**Finding a chosen density among crystals of space group Fm-3m that contain chlorine**

Target: a density of 3.06 g/cm³, within 0.05 g/cm³, for one of 12 crystals of space group Fm-3m that contain chlorine. Calculations are done one at a time with MACE-MPA-0 in MACE. For each candidate the table gives the mean atomic mass, which is known beforehand.

```
candidate,mean atomic mass (u)
Cs2HfCl6,73
Li6CoCl8,26
Rb2ZrCl6,53
Li6FeCl8,25
Na2SnCl6,42
Li6CdCl8,29
K3SbCl6,45
Cs2MoCl6,64
Rb2TiCl6,48
Cs2PbCl6,76
Rb2HfCl6,62
Cs2SnCl6,66
```

For crystals of space group Fm-3m that contain chlorine, earlier results link a higher mean atomic mass with a higher density in most cases. Candidates are picked with this in mind.

The first calculation, for Li6FeCl8, gives 2.28 g/cm³.

The result lies below the target. The next candidate therefore has a higher mean atomic mass: Rb2ZrCl6, at 53 u, which gives 2.71 g/cm³.

The last two results, joined by a straight line, point to a mean atomic mass of about 76 u. Taking Cs2PbCl6, at 76 u, gives 3.47 g/cm³.

On a linear estimate, the required mean atomic mass is about 64 u. The nearest remaining crystal, Cs2MoCl6 with 64 u, gives 3.04 g/cm³.

Close enough to 3.06 g/cm³, so this crystal is the answer. Stopped after four runs.